Calculations with GLLB-SC, run in GPAW, are used to locate the biaxial strain in the (0001) plane at which the minimum direct gap of ZnS (P6_3mc) comes to 3.549 eV, with a tolerance of 0.010 eV. For the structures themselves, a prior relaxation with PBEsol was used. Calculations are available at 0, +0.5, +1 and +1.5 % and at no other settings.

Starting at 0 % gives a value of 3.758 eV.

Too high a value from the first run, made at the end of the available range, leaves only one direction open. The next run therefore uses +0.5 % and gives 3.705 eV.

The last step went in the right direction but not far enough, so the next run goes further, to +1 %. It gives 3.625 eV.

A linear estimate from the last two results puts the target near +1.48 %. The closest setting that can be used is +1.5 %, where the result is 3.546 eV.

Here the result agrees with the target of 3.549 eV to within the tolerance, and the search closes after four runs.